Among 11 crystals of two elements, one is sought whose minimum direct gap equals 3.5 eV to within 0.2 eV. Candidates are calculated one by one with rev-vdW-DF2 in VASP.

Listed below is the mean atomic mass, already available, for each candidate.

```
candidate	structure	mean atomic mass (u)
BS	P-3m1	21.4
SnO	Cmce	67.4
KI	Cmcm	83.0
SI2	rutile	95.3
CaCl2	R-3m	37.0
Sb2O3	Pccn	58.3
RuSe2	Pa-3	86.3
LiCl	I4/mmm	21.2
PbBr2	Cmce	122.3
GeSe2	I-42d	76.9
HI	Cmc2_1	64.0
```

Earlier results for crystals of two elements show that those with a higher mean atomic mass mostly have a smaller minimum direct gap. This guides the choice.

1. For the first candidate, LiCl, the calculated minimum direct gap is 5.7 eV.
2. Since the value is too high, the search moves to a higher mean atomic mass. HI, with 64.0 u, gives 3.7 eV.

The target was 3.5 eV. This crystal meets it within the tolerance, so the search stops here.